# Search among crystals that contain cadmium for a specified mean nearest-neighbour distance

For a set of 16 crystals that contain cadmium, a candidate with a mean nearest-neighbour distance of 2.534 Å, within 0.020 Å, was sought. The calculations were performed with UPET and PET-MAD-S 1.6+D3(BJ), one candidate at a time.

The following table gives the known mean atomic mass for each candidate.

| candidate | mean atomic mass (u) |
|---|---|
| Cs2CdCl2F2 (P4/mmm) | 69.59 |
| NaCdF3 (cubic perovskite) | 38.48 |
| CdSnO2 (P4/nmm) | 65.78 |
| Cd3Te2S (I-4m2) | 104.08 |
| CdCu4HgSn2Te8 (Amm2) | 114.09 |
| Cd6SeS5 (P3m1) | 76.14 |
| SrCdI2F2 (R-3m) | 81.97 |
| CdSe (P3_221) | 95.69 |
| CdPtCl6 (R-3m) | 65.02 |
| Mg2Cd2HgS5 (R3m) | 63.43 |
| TaVCdO6 (P-1) | 48.92 |
| ZnCdSeS (Pmc2_1) | 72.21 |
| ScInCdO4 (R3m) | 48.03 |
| Sc2CdS4 (spinel) | 47.22 |
| CdPb3O4 (P4mm) | 99.75 |
| ZnCd2Te3 (Cm) | 112.17 |

Among crystals that contain cadmium, a higher mean atomic mass has been found in earlier results to go mostly with a larger mean nearest-neighbour distance, and the selection was guided accordingly.

1. The calculation for ScInCdO4, chosen as the first candidate, yielded 2.105 Å.
2. A crystal with a higher mean atomic mass was required, since the result was too low. For CdSe, with 95.69 u, the calculation yielded 2.632 Å.
3. Fitting a straight line to the last two results pointed to a mean atomic mass of about 86.83 u. Next was SrCdI2F2, with 81.97 u, the nearest available. Result: 2.718 Å.
4. With SrCdI2F2, the result departed from the target despite the rule of thumb, so the mean atomic mass is evidently not decisive on its own. The search was then continued. Since the value exceeded the target, Mg2Cd2HgS5, with a lower mean atomic mass of 63.43 u, was calculated next, yielding 2.483 Å.
5. A straight line through the last two results put the target at a mean atomic mass of about 67.45 u. Of the candidates left, CdSnO2 came nearest, at 65.78 u, and gave 2.213 Å.
6. The result for CdSnO2 moved away from the target, contrary to the rule of thumb, which indicates that the mean atomic mass is not the only factor. The search was nevertheless continued. Since the value fell short of the target, Cd6SeS5, with a higher mean atomic mass of 76.14 u, was calculated next, yielding 2.540 Å.

Since this result lies within the tolerance, the search was concluded with this crystal.